### Finding the biaxial strain in the (110) plane at which AlGaCo2 (P4/mmm) reaches a target density

The goal is a density of 7.47 g/cm³ for AlGaCo2 (P4/mmm), within 0.01 g/cm³, by adjusting the biaxial strain in the (110) plane. The runs below were done with PBE in VASP. Only the following settings can be run: -1, 0, +1 and +2 %.

The first calculation is at 0 % and yields 7.57 g/cm³. So far the result is too high, and because stretching a crystal usually lowers its density, the search moves to +2 %. That run gives 7.37 g/cm³.

A straight line through the last two runs reaches the target at about +1.0 %. The nearest available setting is +1 %, which gives 7.47 g/cm³. This result is close enough to 7.47 g/cm³, and the search ends after three runs.